Objective: identify which of 13 crystals of space group I-4m2 has an effective electron mass of 0.30 mₑ, within 0.03 mₑ. The effective electron mass is calculated with PBEsol in Quantum ESPRESSO, one candidate at a time.

For each candidate, minimum direct gap is already available from earlier calculations:

```
candidate    minimum direct gap (eV)
Al2GaSb3                         0.7
LaYV2O8                          3.0
Mg4PNCl2                         1.8
HfSiGeSnO8                       2.9
Mg4SbNCl2                        0.7
Mg4AsNCl2                        1.4
Al2Ga2InP5                       1.2
SnSiO4                           2.8
ZrSi2SnO8                        2.8
Mg5SeS4                          2.9
Si2C3                            1.4
Al4GaSb2As3                      0.7
LiCr4SbO8                        1.2
```

For crystals of space group I-4m2, earlier results show that those with a larger minimum direct gap mostly have a larger effective electron mass. The next candidate is chosen on this basis.

The first candidate is Al4GaSb2As3, with an effective electron mass of 0.12 mₑ.

The last value is too low. Moving to a larger minimum direct gap, the next candidate is Al2Ga2InP5, with 1.2 eV. It gives 0.29 mₑ.

This crystal satisfies the requirement, so no further candidates are checked. Total: two runs.